Calculations with PET-MAD-S 1.6 in UPET were used to find the share of In replaced by Al that brings the density of In6As5P (Pm) to 5.189 g/cm³ within 0.100 g/cm³. Within this data set, the setting takes the values 0, 16.7, 66.7, 83.3 and 100 % only.

The first run, at 100 %, gives 3.489 g/cm³. An end setting was used first and its value is too low. Only one side is left to search, and 66.7 % comes next, with 4.250 g/cm³. A linear estimate based on the last two runs gives about 26 %. Of the available settings, 16.7 % is closest. It yields 5.169 g/cm³. This value lies within the tolerance of the target, and the search stops here.